Finding the biaxial strain in the (010) plane that gives ReWMo2Se8 (Pmm2) the density I want

The aim is to locate the biaxial strain in the (010) plane for which the density of ReWMo2Se8 (Pmm2) comes to 8.672 g/cm³ within 0.020 g/cm³, using PBE+D3(BJ) in VASP 6.6.1. Keep in mind that the available settings are limited to -2, -1, 0, +1 and +2 %.

The first run, at +1 %, gives 8.280 g/cm³. Because stretching a crystal usually lowers its density, a result that is too low points toward -1 %. Running that setting gives 8.528 g/cm³. A linear estimate from the last two results points to roughly -2.2 %. Running at -2 %, the nearest setting to that, gives 8.659 g/cm³. That falls within the tolerance, so no further runs are needed.